The goal is a crystal with a formation energy of -2.050 eV/atom. A deviation of up to 0.090 eV/atom is accepted. There are 11 crystals of space group R3c to choose from. We calculate them one by one with PBE in VASP 6.6.1. The following table lists the volume per atom of the candidates. All values come from earlier calculations.

```
candidate,volume per atom (Å³)
HfMnO3,12.11
TiAlO3,9.75
LuGaO3,11.73
ZnSnO3,11.75
YGaO3,11.77
AlInSe3,23.62
ZrMnO3,12.31
TiInO3,11.86
Ag3BiS3,23.74
LiSbS3,20.68
TiIrO3,10.98
```

Among crystals of space group R3c, earlier results link a larger volume per atom to a higher formation energy in most cases. This guides the search.

LiSbS3 is calculated first. It gives -0.347 eV/atom.

Since the result is too high, ZnSnO3 comes next. Its volume per atom of 11.75 Å³ is smaller. The calculation gives -1.519 eV/atom.

Too high. The next candidate should have a smaller volume per atom. TiAlO3, at 9.75 Å³, gives -2.835 eV/atom.

The last two results suggest, on a straight line, a volume per atom of about 10.94 Å³. So TiIrO3 comes next, with 10.98 Å³. It gives -1.628 eV/atom.

The target was -2.050 eV/atom. By the data and the search rule, the wanted volume per atom lies between 9.75 Å³ and 10.98 Å³. None of the remaining candidates lies in this range. The closest was TiIrO3, at -1.628 eV/atom. So the search found no crystal.